The target was a density of states near the Fermi level of 0.51 states/eV per atom, within 0.02 states/eV per atom. The candidates were 13 films that contain platinum. I calculated one at a time, with r2SCAN in the unnamed code.

Here is the mean nearest-neighbour distance of each candidate from earlier calculations.

| candidate | crystal structure | film | mean nearest-neighbour distance (Å) |
|---|---|---|---|
| NbPt8(001) | I4/mmm | 5.9 Å | 2.7120 |
| Pt2Sn3(0001) | P6_3/mmc | 13.0 Å | 2.7285 |
| Co2PdPtSi4(010) | – | 12 Å, Pd at the surface | 2.2843 |
| Au2PtIr(11-20) | P-6m2 | 6.9 Å | 2.6214 |
| ZrPtGe2(100) | Pmn2_1 | 4.1 Å | 2.6199 |
| NiPt3Si4(010) | P2_1/m | 5.3 Å | 2.3148 |
| Fe2Co3Pt15(111) | – | 11 Å, Fe at the surface | 2.6858 |
| TiPt3(111) | Cu3Au type | 11.3 Å | 2.6692 |
| MgNbPt2(110) | P4/mmm | 6.1 Å | 2.7555 |
| Al3InPt2(311) | – | 7 Å, In at the surface | 2.5120 |
| Al6CuPt2(100) | I4/mmm | 8.3 Å | 2.4803 |
| Al4CuPt(11-20) | R-3m | 4.1 Å | 2.4303 |
| Pt2SiGe(100) | Pmma | 7.5 Å | 2.4466 |

The choice follows a trend seen for films that contain platinum: where the mean nearest-neighbour distance is larger, the density of states near the Fermi level is mostly higher too. The first run was for Al6CuPt2(100). It gave a density of states near the Fermi level of 0.42 states/eV per atom. Too low. Next was Al3InPt2(311), with a larger mean nearest-neighbour distance of 2.5120 Å. The result was 0.51 states/eV per atom. This one fits, so I stopped here.